Using r2SCAN in GPAW, we go through 10 films that contain oxygen one by one, looking for an electron affinity of 1.2 eV within 0.1 eV. The table below lists the band gap for each candidate, taken from earlier calculations.

| candidate | crystal structure | film | band gap (eV) |
|---|---|---|---|
| ZnO(110) | zinc blende | 8.0 Å | 1.61 |
| CsAuO(100) | Cmcm | 11.6 Å | 1.63 |
| CdO(001) | rock salt | 9.4 Å | 0.24 |
| GeSe2O6(010) | P2_1/c | 7.0 Å | 3.80 |
| BaWO4(110) | I4_1/amd | 11.3 Å | 4.66 |
| SrSO3(010) | P2_1/m | 5.3 Å | 4.72 |
| PbSbAsO6(11-20) | P312 | 7.8 Å | 3.14 |
| MgSiO3(11-20) | R3c | 9.7 Å | 4.44 |
| YAsO4(110) | I4_1/amd | 10.0 Å | 4.33 |
| K2HBrO(100) | P2_1/m | 12.6 Å | 4.02 |

Earlier results for films that contain oxygen show that those with a larger band gap mostly have a smaller electron affinity, which helps choose where to look next.

We start with BaWO4(110), which gives an electron affinity of 2.7 eV.

The value lies above the target, and SrSO3(010), whose band gap of 4.72 eV is larger, is tried next. The result is 1.3 eV.

With that, the crystal we were after is found, after two runs.